The search seeks, among 12 crystals that contain indium, one with a formation energy of -0.3779 eV/atom to within 0.0500 eV/atom, calculating each candidate in turn with r2SCAN in the unnamed plane-wave code.

The table lists the volume per atom of each candidate as obtained in earlier calculations.

```
candidate	volume per atom (Å³)
Ga2InSb2P (P3m1)	27.926
GaIn2AsP2 (Cm)	24.683
Y3Ga2InN6 (Cm)	12.733
InBi (Immm)	29.922
TiNbInC (P6_3mc)	15.314
GaIn2N3 (I-4m2)	14.084
Al3Ga2InAs6 (P31m)	23.668
InAu2Sb (P-6m2)	22.879
YInCO (P6_3mc)	15.677
Al2Ga3InN6 (P31m)	11.627
AlInAu2O4 (R-3m)	12.860
Sc3Al3Ga2In3BN12 (P3)	12.269
```

The choice is guided by earlier results for crystals that contain indium, in which the formation energy is mostly higher where the volume per atom is larger.

1. The first calculation, of Ga2InSb2P, yields -0.2020 eV/atom.
2. Too high, so the search turns to a smaller volume per atom, choosing GaIn2AsP2 (24.683 Å³), which gives -0.3916 eV/atom.

It is thus the crystal sought, found after two runs.